Which of 10 crystals that contain selenium has a band gap of 0.25 eV, within 0.04 eV? We calculate the band gap candidate by candidate with PBEsol in GPAW. The crystal structures stem from an earlier relaxation with HSE06.

The mean atomic mass is already known for every candidate. The table lists it:

| candidate | mean atomic mass (u) |
|---|---|
| GaBiSeO6 (P312) | 50.41 |
| ZnBeTeSe (I-4m2) | 70.24 |
| ZnBeTeSe (P222_1) | 70.24 |
| Cu2HgSiTeSeS2 (Cm) | 78.31 |
| ZnBeTeSe (Pmm2) | 70.24 |
| ZnBeTeSe (Ima2) | 70.24 |
| AlAgSe2 (I-42d) | 73.20 |
| In6TeSe2S12 (I4/m) | 64.72 |
| CdSe (wurtzite) | 95.69 |
| Zn2GaAgSe4 (I-42m) | 78.03 |

Among crystals that contain selenium, a higher mean atomic mass has mostly gone together with a smaller band gap in earlier results, and the search makes use of this.

Candidate one is Zn2GaAgSe4, which yields 0.62 eV. Too high. Next comes Cu2HgSiTeSeS2, with a higher mean atomic mass of 78.31 u. We obtain 0.22 eV. This crystal matches the target of 0.25 eV, and the search stops after two runs.